**ZnTe (zinc blende): finding the biaxial strain in the (001) plane that gives a chosen minimum direct gap**

The task is to find the biaxial strain in the (001) plane that gives ZnTe (zinc blende) a minimum direct gap of 1.788 eV, to within 0.010 eV. The minimum direct gap is calculated with r2SCAN+D3(BJ) in VASP. Calculations can be run only at the settings -1, 0, +1 and +2 %.

Starting at 0 %, we obtain 1.887 eV. This is too high. One run does not show which way to go, so a second run follows at +2 %. It gives 1.690 eV.

By a linear estimate, the target lies at about +1.0 %. The closest setting we can use is +1 %, which gives 1.786 eV. This value is close enough to the target of 1.788 eV. No further run is needed.